Find which of 10 crystals that contain niobium has a Young's modulus within 10.00 GPa of 165.42 GPa. Each candidate is calculated in turn, using PET-OMat-S in UPET.

We begin with the formation energy of each candidate, known from earlier calculations.

```
candidate,structure,formation energy (eV/atom)
Ta2NbAl9,Fmmm,-0.355
Ti2TaNbRu4,P4/mmm,-0.494
Zr2NbGe6,C222,-0.478
NbCoSi,P-62m,-0.624
TaNbW2,C2/m,-0.045
HfTaNb2N4,P-6m2,-1.254
Nb2CrWN2,P4mm,-0.683
HfTa2NbN4,Pmm2,-1.280
Ta3Nb3PN5,C2,-0.929
NbSiC2,Ima2,0.184
```

In earlier results for crystals that contain niobium, the formation energy and Young's modulus mostly move in opposite directions, a higher formation energy going with a lower Young's modulus. This shapes the choice. Starting with Zr2NbGe6, the calculated Young's modulus is 194.14 GPa. Too high, so Ta2NbAl9 is tried next, with its higher formation energy of -0.355 eV/atom. Result: 220.30 GPa. Against expectation, Ta2NbAl9 moved away from the target. The formation energy is therefore not decisive on its own. The search continues. Since the value exceeds the target, we choose a higher formation energy: TaNbW2 (-0.045 eV/atom), which gives 183.38 GPa. Linearly, the target corresponds to a formation energy of about 0.106 eV/atom. Among the remaining crystals, NbSiC2, with 0.184 eV/atom, is nearest. It gives 159.89 GPa. We have found the crystal matching 165.42 GPa, after four runs.